### Finding a crystal with a target band gap among crystals that contain tellurium

The aim is to find, among 15 crystals that contain tellurium, a crystal whose band gap is 0.952 eV to within 0.060 eV. The band gap was computed with PBEsol+D3(BJ) in GPAW 26.7.0, one candidate at a time. Before these calculations, the structures were relaxed with a different method, PBEsol. For all candidates, the mean atomic mass is already known. The values are given in the following table.

| candidate | mean atomic mass (u) |
|---|---|
| Mg3Cd3Te5Se (Cm) | 93.9 |
| Cd5TeSe4 (Imm2) | 100.6 |
| Cd6Te5Se (Cm) | 116.0 |
| LiInTe2 (I-42d) | 94.2 |
| AuSbTe2 (P3m1) | 143.5 |
| MgZn2BeTe4 (P3m1) | 84.3 |
| Zn4TeSe3 (Cm) | 78.3 |
| Zn3CdHgTe5 (Cm) | 114.7 |
| MgZn2Te3 (P3m1) | 89.6 |
| ZnIn2Te4 (I-4) | 115.1 |
| Cd6TeSeS4 (P3m1) | 84.1 |
| Zn4Te3Se (P-4m2) | 90.4 |
| Hg5TeSe2S2 (C222) | 135.3 |
| KHgTe (C2/m) | 122.4 |
| ZnGa2Te4 (I-4) | 102.2 |

Among crystals that contain tellurium, a higher mean atomic mass mostly goes with a smaller band gap, according to earlier results. This guides which candidate to try next. A first calculation for ZnIn2Te4 gives 0.849 eV. This is below the target, so we turned to Zn3CdHgTe5, whose mean atomic mass of 114.7 u is lower. Its result is 0.590 eV. With Zn3CdHgTe5, the result went the wrong way, which means the mean atomic mass is not all that counts. We nevertheless continue the search. Since the result is too low, we moved to a lower mean atomic mass and calculated ZnGa2Te4 (102.2 u), obtaining 0.955 eV. This crystal satisfies the target of 0.952 eV, which ends the search.